Here it is shown how the pressure can be found at which the phonon-limited electron mobility at 300 K of ZnO (wurtzite) equals 258.5 cm²/(V s) to within 3.0 cm²/(V s). Each run is a calculation with PBEsol in Quantum ESPRESSO 7.5. For the mobility, the bands were fitted to HSE06 in VASP, and the electron–phonon couplings come from a GGA in Quantum ESPRESSO. The choice of settings is limited, since a run can be set up only at 0, 2, 4, 6 and 8 GPa.

The first run is made at 0 GPa, and a value of 313.4 cm²/(V s) is obtained. The first run was made at an end of the range, and the value obtained was too high. Only the settings on one side therefore remain, so 4 GPa is tried next. It gives 284.8 cm²/(V s). The next setting is found with a straight line through the last two runs, which meets the target at about 7.7 GPa. At 8 GPa, the nearest setting available, a value of 256.5 cm²/(V s) is obtained. The required accuracy has been reached, and the search is finished with three runs.

For reference, every run made so far is given below, in order.

```
pressure (GPa),electron mobility at 300 K (cm²/(V s))
0,313.4
4,284.8
8,256.5
```